Which of 11 films that contain strontium has a surface energy of 1.15 J/m², within 0.03 J/m²? We calculate the surface energy for one candidate at a time, with LDA in Quantum ESPRESSO. For each candidate, the mean nearest-neighbour distance from earlier calculations is listed below.

```
candidate       crystal structure    film  mean nearest-neighbour distance (Å)
Sr2CaF6(11-20)              P-3m1   7.9 Å                                2.312
Sr2MgWO6(100)                I4/m   8.2 Å                                1.970
Sr2HfTiO6(100)               I4/m  11.1 Å                                2.026
SrTiO3(100)                I4/mcm   8.2 Å                                1.974
SrAlAg2Sb(100)               I4mm   8.9 Å                                2.687
BaSrCuO3(010)                Imm2   4.0 Å                                2.064
SrS(001)                rock salt  14.8 Å                                2.924
Sr2CuO4(001)               I4/mmm  18.1 Å                                2.053
Sr3Ca2O5(010)                C2/m   3.5 Å                                2.191
SrMgScCd(110)                P4mm   7.8 Å                                3.007
SrPtAs(11-20)            P6_3/mmc   6.3 Å                                2.636
```

The choice is guided by earlier results for films that contain strontium: there, a larger mean nearest-neighbour distance mostly means a lower surface energy.

1. We start with SrTiO3(100). Its surface energy comes out as 1.37 J/m².
2. Too high. We move to a larger mean nearest-neighbour distance and take Sr3Ca2O5(010) (2.191 Å), which gives 1.15 J/m².

This crystal fits the target within tolerance, so the search stops here.